Here the task is to find, among 10 crystals of space group I4/mmm, a crystal with a mean nearest-neighbour distance of 2.7677 Å, within 0.0200 Å. The mean nearest-neighbour distance is calculated in SevenNet with SevenNet-0, candidate by candidate.

For all candidates, the mean atomic mass is known beforehand. It is listed below.

| candidate | mean atomic mass (u) |
|---|---|
| Hf2Ag | 155 |
| PdPt2 | 166 |
| Ti2Ag | 68 |
| SrIn4 | 109 |
| TaPd3 | 125 |
| BaNi2As2 | 81 |
| Zr2Ag | 97 |
| CoNi8 | 59 |
| YNi2Si2 | 52 |
| Sr2MnO4 | 42 |

Previous results for crystals of space group I4/mmm show mean atomic mass and mean nearest-neighbour distance rising mostly together, those with a higher mean atomic mass having a larger mean nearest-neighbour distance. This guides the selection. Sr2MnO4 is taken first, with a result of 2.1044 Å. Too low a result calls for a higher mean atomic mass. The choice falls on TaPd3, whose mean atomic mass is 125 u, and it gives 2.7866 Å. With this result the search is complete after two runs, and this crystal is the one sought.